Using GPAW with HSE06@PBE, we calculate the electron affinity of 16 films with (010) faces, one at a time, looking for a value of 2.419 eV within 0.090 eV. Structural relaxation was done beforehand, with PBE. Earlier calculations give the band gap of each candidate, as listed in the table below.

```
candidate	crystal structure	film	band gap (eV)
K2Au2GeSe4(010)	Fddd	14.0 Å	2.219
SiO2(010)	Cc	4.4 Å	7.274
ZrGeO4(010)	Cmmm	16.9 Å	2.794
ZrO2(010)	Pca2_1	15.3 Å	5.080
Si2Ge(010)	Imm2	17.7 Å, H-capped	1.365
HfO2(010)	Pca2_1	15.1 Å	5.298
Ag2GeS3(010)	Cmc2_1	3.5 Å	2.620
Al2Ga2AsP3(010)	Cm	9.8 Å	2.243
AlGaInP3(010)	Cm	6.0 Å	1.352
ZnGeN2(010)	Pna2_1	9.7 Å	2.806
MgSiN2(010)	Pna2_1	13.0 Å	4.244
Cd4Se3S(010)	Cm	8.7 Å	2.327
Au2S3(010)	Fdd2	7.2 Å	1.030
Ga3In2P5(010)	Cm	4.0 Å	2.573
BiSI(010)	Pnma	6.2 Å	2.380
NbBiO4(010)	P2/c	5.7 Å	4.256
```

To guide the choice, we rely on earlier results for films with (010) faces: where the band gap is larger, the electron affinity is mostly smaller.

1. The search begins with Al2Ga2AsP3(010), for which the result is 3.704 eV.
2. This is too high, so the next candidate should have a larger band gap: ZrO2(010), with 5.080 eV. It gives 3.108 eV.
3. The result is above the target, so we move to a crystal with a larger band gap. We choose SiO2(010) (7.274 eV), which gives 2.396 eV.

This is the crystal we were looking for, so the search stops here.